This section looks for the pressure that brings the lattice parameter a of TaCo3 (R-3m) to 5.00 Å within 0.01 Å. Each run is a PET-OMAD-S calculation in UPET. Runs can only be done at the following settings: 0, 5, 10 and 15 GPa.

We start at 0 GPa and get 5.09 Å. The result so far is too high. Since pressure usually shortens the lattice parameters, the next run uses 5 GPa, which gives 5.06 Å.

The linear estimate from the last two runs is about 15.0 GPa. At 15 GPa, the nearest available setting, we get 5.00 Å. This value is close enough to the target, and we stop after three runs.

The following table gives each run mentioned so far, in the order in which it was made.

<table>
<tr><th>pressure (GPa)</th><th>a (Å)</th></tr>
<tr><td>0</td><td>5.09</td></tr>
<tr><td>5</td><td>5.06</td></tr>
<tr><td>15</td><td>5.00</td></tr>
</table>